## Search over biaxial strain in the (100) plane for a target density in Fe2Co2Pd (I4mm)

This entry records the search for the biaxial strain in the (100) plane at which the density of Fe2Co2Pd (I4mm) reaches 9.70 g/cm³, within 0.01 g/cm³. Each run is an LDA calculation performed in VASP. Calculations are available only at the following settings: 0, +0.75, +1.5 and +2.25 %.

A first calculation at 0 % returns 9.84 g/cm³. So far the result is too high. It is known that stretching a crystal usually lowers its density. The search therefore moves to +0.75 %, which yields 9.77 g/cm³.

The straight line defined by the last two runs meets the target at approximately +1.50 %. The next run is therefore made at +1.5 %, the nearest available setting, giving 9.69 g/cm³. With this result inside the tolerance, the search is complete after three runs.